Here are 9 crystals of space group R-3c. We want one whose volume per atom comes to 12.690 Å³, within 0.300 Å³. Candidates are calculated one after another with PBEsol in Quantum ESPRESSO.

We already know the mean atomic mass of all candidates. Here it is:

| candidate | mean atomic mass (u) |
|---|---|
| Au2Br3 | 127 |
| TaAl5 | 53 |
| LiPO3 | 17 |
| Ba4PtO6 | 76 |
| LiAsO3 | 26 |
| Bi2O3 | 93 |
| FeF3 | 28 |
| LiNO3 | 14 |
| Zn3AuSbO6 | 56 |

Past calculations on crystals of space group R-3c point to a trend. A higher mean atomic mass mostly comes with a larger volume per atom. This guides the choice of candidates.

We start with LiPO3. The calculation gives 10.602 Å³. The result falls short. We turn to a crystal with a higher mean atomic mass: FeF3, at 28 u. Its result is 12.844 Å³. This crystal matches 12.690 Å³ closely enough. The search is over.